# Reaching a chosen volume per atom in V3B2 (P4/mbm) by adjusting biaxial strain in the (001) plane

Calculations with r2SCAN in VASP are used to determine the biaxial strain in the (001) plane at which the volume per atom of V3B2 (P4/mbm) comes to 9.59 Å³, within a tolerance of 0.02 Å³. A run is possible at each of -1.6, -0.8, 0, +0.8 and +1.6 %, and these are the only settings we can use.

The search opens with a run at 0 %, and the result is 9.80 Å³. The result up to this point is too high. It is known that stretching a crystal usually gives it more volume, so the setting has to be shifted accordingly, and with -1.6 % the calculation gives 9.58 Å³. This lies within the tolerance of the target, so the search ends here. By interpolating between the results, we estimate that 9.59 Å³ exactly would correspond to about -1.527 %.